At which biaxial strain in the (0001) plane does the mean nearest-neighbour distance of Co3NiSi8 (R-3m) reach 2.3223 Å, within 0.0006 Å? I answer this with MACE-MPA-0 calculations in MACE. Runs were possible only at 0, +1, +2 and +3 %, so the answer is limited to these settings.

I start at 0 %, which gives 2.3098 Å. The last result was too low. Since stretching a crystal usually moves its atoms apart, the target lies toward +2 %, and that run gave 2.3184 Å. A straight line through the last two runs reaches the target at about +2.9 %. The nearest available setting is +3 %, which gives 2.3227 Å. That is close enough to the target of 2.3223 Å, and the search ends here.